# Adjusting biaxial strain in its plane to reach a specified film height in InSe (single layer)

The aim is to find the biaxial strain in its plane at which InSe (single layer) has a film height of 5.37 Å, within 0.01 Å. Each run is a TPSS calculation in VASP. Only the settings -1.5, -0.75, 0, +0.75 and +1.5 % are available for runs.

The first run, at −0.75 %, gives 5.41 Å. Too high. To find the direction, a second run follows at −1.5 %, giving 5.44 Å. The last two results, joined by a straight line, reach the target at about +0.25 %. At 0 %, the nearest available setting, the result is 5.37 Å. This matches the target within tolerance. Three runs in total.